The question here is which biaxial strain in the (001) plane brings the mean nearest-neighbour distance of TiO2 (rutile) to 1.9002 Å, within 0.0030 Å. We answer it with Buckingham calculations in LAMMPS 22 Jul 2025. The choice is limited to the settings that can actually be calculated, namely -1.5, -0.75, 0, +0.75 and +1.5 %.

We start at +0.75 % and get 1.9405 Å. The value so far is too high. Since stretching a crystal usually moves its atoms apart, the next setting to try is -0.75 %, which gives 1.9140 Å. A straight line through the last two runs reaches the target at about -1.53 %. The nearest available setting is -1.5 %, which gives 1.9013 Å. This meets the target of 1.9002 Å within the tolerance, so no further runs are needed. In all, the search took three runs.